Among 10 crystals that contain magnesium, I looked for one with a minimum optical phonon frequency of 145.1 cm⁻¹ to within 6.0 cm⁻¹. The calculations were done with PET-OMAD-S in UPET 0.3.1, one candidate at a time.

For reference, these are the bulk moduli of the candidates, known from earlier calculations:

```
candidate          bulk modulus (GPa)
MgBeSe4 (P2_1/c)                64.75
CaMg2SbN (P4/mmm)               71.86
MgZnSe2 (P6_3mc)                52.92
LiMgRhSn (F-43m)                91.60
MgZrAl4N6 (Cm)                 170.14
CaMgSi2O6 (R-3)                138.87
MgCd3Te2Se2 (Pm)                43.21
MgZn2N2 (P-3m1)                137.86
Y3Mg3Ag2Hg (Amm2)               54.38
MgZn2CdS4 (I-42m)               66.15
```

In earlier results for crystals that contain magnesium, the ones with a higher bulk modulus were mostly also the ones with a higher minimum optical phonon frequency, and that guided the order of the search.

The first calculation, for CaMgSi2O6, gave 174.3 cm⁻¹.

That is too high, so the next candidate has a lower bulk modulus: MgZn2N2, with 137.86 GPa. It gave 145.4 cm⁻¹.

Since that is close enough to 145.1 cm⁻¹, this crystal is the one the search was meant to find, and the search ends after two runs.